Screening crystals that contain bismuth for a given elastic constant C11

This section describes how I searched 11 crystals that contain bismuth for an elastic constant C11 of 238.3 GPa (within 9.0 GPa), computing the elastic constant C11 for each candidate in turn with SevenNet-l3i5 in SevenNet 0.13.0.

From earlier calculations, I have the following values of formation energy for the candidates.

| candidate | structure | formation energy (eV/atom) |
|---|---|---|
| Sr6GaBiO2 | P4/mmm | -1.442 |
| ZnBi2O6 | P4_2/mnm | -0.922 |
| YScAlBiO6 | R3 | -2.694 |
| AlIn3Bi2P2 | R3m | -0.034 |
| LaGa2BiO6 | P4/mmm | -1.970 |
| Fe2BiP | P-6m2 | -0.054 |
| YBiTeSe | R3m | -0.796 |
| KNb2BiO6 | P4/mmm | -2.027 |
| CsBiF4 | R-3m | -2.614 |
| Sc2AlBiO6 | R3 | -2.756 |
| GaInBiAs | P3m1 | -0.033 |

To choose among the candidates, I relied on earlier results for crystals that contain bismuth: in these, the elastic constant C11 is mostly lower where the formation energy is higher. The elastic constant C11 of GaInBiAs, the first candidate, is 47.6 GPa. The value is below the target. Moving to a lower formation energy, I calculated LaGa2BiO6, whose formation energy is -1.970 eV/atom, and found 274.7 GPa. Linearly, the last two results suggest a formation energy of roughly -1.660 eV/atom. The nearest remaining candidate, Sr6GaBiO2 (-1.442 eV/atom), gives 52.3 GPa. The closest value I obtained was 274.7 GPa, for LaGa2BiO6. Taken together with the rule used to guide the search, the results so far place the formation energy of the wanted crystal between -1.970 eV/atom and -1.442 eV/atom. Because none of the remaining untried candidates lies in that window, the search ends here without a match.